# Which biaxial strain in the (001) plane gives Zr3Se2S4 (P-1) the wanted volume per atom

At which biaxial strain in the (001) plane does the volume per atom of Zr3Se2S4 (P-1) reach 22.830 Å³, within 0.030 Å³? We answer this with PBE+D3(BJ) calculations in GPAW 26.7.0. Runs are possible only at -0.5, 0, +0.5 and +1 %, so the answer is limited to these settings.

The first run, at 0 %, gives 22.629 Å³. So far the result is too low. It is known that stretching a crystal usually gives it more volume. This points to +0.5 % as the next setting, which yields 22.810 Å³. That meets the target of 22.830 Å³ within the tolerance. The search ends after two runs.